## A survey of crystals that contain oxygen in search of a wanted electronic permittivity

The task is to pick, from 10 crystals that contain oxygen, a crystal with an electronic permittivity of 2.25 within 0.09. We calculate the electronic permittivity with LDA in VASP, one candidate at a time. Before these calculations, all structures were relaxed with r2SCAN. Earlier calculations give the band gap for every candidate, as listed in the following table.

| candidate | structure | band gap (eV) |
|---|---|---|
| SiO2 | I-42d | 5.707 |
| Si2SnO6 | C2 | 3.316 |
| Zr2SiGeO8 | I-4m2 | 4.575 |
| Hf3SiO8 | Immm | 2.551 |
| HfZnO3 | R-3 | 3.880 |
| MgSnO3 | R-3 | 2.792 |
| Ba2TaAsO6 | Fm-3m | 2.277 |
| SiO2 | P3_221 | 5.705 |
| K2TaSbO6 | Fm-3m | 2.654 |
| Sc2GeSnO7 | Cm | 3.535 |

For crystals that contain oxygen, a larger band gap mostly goes with a lower electronic permittivity, as earlier results show. We use this to choose among the candidates. For Sc2GeSnO7, the first candidate, the result is 3.89. Since the result is too high, we move to SiO2 (P3_221), whose band gap of 5.705 eV is larger. Its result is 2.49. Being above the target, this points to a larger band gap, so we try SiO2 (I-42d) at 5.707 eV. It yields 2.24. This crystal is the one we were looking for, found after three runs.